Target: a minimum direct gap of 4.36 eV, within 0.07 eV, among 13 crystals that contain aluminium. Candidates are calculated sequentially with PBEsol in VASP 6.6.1.

Earlier calculations give the following values of volume per atom for the candidates.

| candidate | structure | volume per atom (Å³) |
|---|---|---|
| LaLuAl2O6 | Imm2 | 10.4 |
| AlGa4In2P7 | Imm2 | 21.6 |
| Sc4Al2GaInN8 | P2/m | 10.5 |
| AlCuSeS | I2_12_12_1 | 19.6 |
| InAlSb2 | I-42d | 31.8 |
| Al2Se3 | Cc | 24.5 |
| Y2Al3B3N8 | Pm | 10.1 |
| AlAuTeS | I2_12_12_1 | 24.7 |
| Al5GaP6 | Pmm2 | 20.4 |
| Al8As5P3 | R3m | 22.0 |
| AlGa3SbP3 | Pmm2 | 22.1 |
| Mg2AlCuS4 | I-42m | 20.2 |
| AlGa3SbP3 | R3m | 22.2 |

The choice of candidate is guided by earlier results for crystals that contain aluminium: in these, the volume per atom and minimum direct gap mostly move in opposite directions, so a larger volume per atom points to a smaller minimum direct gap.

For the first candidate, Mg2AlCuS4, the result is 2.07 eV. Since the value is too low, LaLuAl2O6 is tried next because of its smaller volume per atom of 10.4 Å³. Its result is 4.36 eV. That matches the target within the tolerance, and the search stops.